The aim is to find the strain along the line at right angles to a shortest lattice vector under uniaxial stress at which NbReWS6 (single layer) has a mean nearest-neighbour distance of 2.4023 Å, to within 0.0004 Å. Calculations were carried out with PET-MAD-S 1.6+D3(BJ) in UPET 0.3.1. The available settings are limited to -1, -0.5, 0, +0.5 and +1 %.

The value obtained at 0 %, the starting point, is 2.4001 Å. The result up to this point is too low. Given that stretching a crystal usually moves its atoms apart, the setting +1 % is taken next, and it gives 2.4042 Å. The last two runs, joined by a straight line, point to approximately +0.54 %. At +0.5 %, the closest available setting, the value is 2.4023 Å. As this lies within the tolerance around the target value, 2.4023 Å, the search stops here after three runs.